# Matching a wanted maximum zone-centre phonon frequency without LO shift for NbAlO4 (Pbcn) by adjusting the biaxial strain in the (001) plane

Find the biaxial strain in the (001) plane for which the maximum zone-centre phonon frequency without LO shift of NbAlO4 (Pbcn) is 858.8 cm⁻¹, to within 3.0 cm⁻¹. The maximum zone-centre phonon frequency without LO shift comes from r2SCAN calculations in the unnamed code. The available settings are -2.4, -1.2, 0, +1.2 and +2.4 %. There are no runs at any other setting.

First run, at -2.4 %: 889.7 cm⁻¹. Too high at an extreme setting means the search can only move one way. The next run uses -1.2 % and returns 873.4 cm⁻¹. A straight line through the last two runs reaches the target at about -0.1 %. The nearest available setting is 0 %, which gives 857.5 cm⁻¹. Inside the tolerance. The search finishes after three runs.